For CuO (P4_2/mmc), the pressure giving a lattice parameter a of 2.90 Å within 0.01 Å is located with CHGNet 0.3.0 calculations in the chgnet package. The settings available for runs are limited to 0, 2, 4, 6 and 8 GPa.

At 0 GPa, a value of 2.94 Å is obtained. It is known that pressure usually shortens the lattice parameters. With the current value too high, 2 GPa was therefore chosen next, and 2.92 Å was obtained.

A linear estimate from the last two runs puts the target near 4.0 GPa. At 4 GPa, the closest setting available, 2.90 Å is obtained. With this, 2.90 Å is matched within the tolerance after three runs, and the search is closed.